For BaPbNCl (Pmm2), the pressure is varied until the lattice parameter c comes to 4.776 Å within 0.010 Å. Method: vdW-DF3-opt1, program: Quantum ESPRESSO. Calculations can be carried out at 0, 1.5, 3, 4.5 and 6 GPa and at no other settings.

A first run at 3 GPa gives 4.801 Å. Because pressure usually shortens the lattice parameters, and the value obtained so far is too high, the search was moved to 6 GPa. This run gave 4.698 Å. The results at 3 GPa and 6 GPa bracket the target. 4.5 GPa, between them, gives 4.746 Å. The results for the neighbouring settings 3 GPa and 4.5 GPa enclose the target of 4.776 Å, but neither lies within the tolerance, so no suitable setting was found. The nearer of the two is 3 GPa, which gave 4.801 Å. Interpolating linearly, the target is reached at about 3.7 GPa.

All runs are collected below in the order performed.

| pressure (GPa) | c (Å) |
|---|---|
| 3 | 4.801 |
| 6 | 4.698 |
| 4.5 | 4.746 |